Which of 8 crystals that contain aluminium has a maximum zone-centre phonon frequency without LO shift of 421 cm⁻¹, within 2 cm⁻¹, is determined by calculating the maximum zone-centre phonon frequency without LO shift of one candidate at a time with GFN1-xTB in tblite.

Earlier calculations give the following values of volume per atom for the candidates.

| candidate | volume per atom (Å³) |
|---|---|
| AlIn4P5 (R3m) | 25.42 |
| Al6As5P (P3m1) | 21.59 |
| AlGa2As2P (Imm2) | 22.73 |
| Al8AsP7 (Cm) | 21.45 |
| Al2Ga4SbAs5 (Pm) | 23.97 |
| Al3BAs2P2 (Pm) | 18.95 |
| AlP (zinc blende) | 21.50 |
| Al3Ga5As4P4 (Cm) | 22.46 |

For crystals that contain aluminium, earlier results indicate that the maximum zone-centre phonon frequency without LO shift is mostly lower where the volume per atom is larger. This trend is used to select the next candidate.

Starting with Al3BAs2P2, the calculated maximum zone-centre phonon frequency without LO shift is 561 cm⁻¹. As the result lies above the target, AlGa2As2P is chosen next for its larger volume per atom of 22.73 Å³. It yields 379 cm⁻¹. Joining the two latest results by a straight line gives a volume per atom of roughly 21.86 Å³ for the target. Among those left, Al6As5P, with 21.59 Å³, lies nearest. Its result is 420 cm⁻¹. The value is within the tolerance of the target, so this is the crystal that was looked for, and three runs were needed.